**Density of states near the Fermi level of TiB (Pnma) as a function of thickness of a film with (010) faces**

The aim is to find the thickness of a film with (010) faces at which TiB (Pnma) has a density of states near the Fermi level of 0.629 states/eV per atom to within 0.004 states/eV per atom. Each run is a PBE calculation in VASP 6.6.1. All structures were taken from an earlier relaxation with PBEsol. Runs are restricted to 4.6, 6.1, 7.6 and 9.1 Å, with no intermediate settings possible.

We start at 4.6 Å and obtain 0.884 states/eV per atom.

Too high a value from the first run, made at the outermost setting, leaves one side to search. Running 6.1 Å next yields 0.672 states/eV per atom.

The change was in the right direction but too small, so the next run is at 7.6 Å. It gives 0.627 states/eV per atom.

That matches the target of 0.629 states/eV per atom within the tolerance, and the search stops here.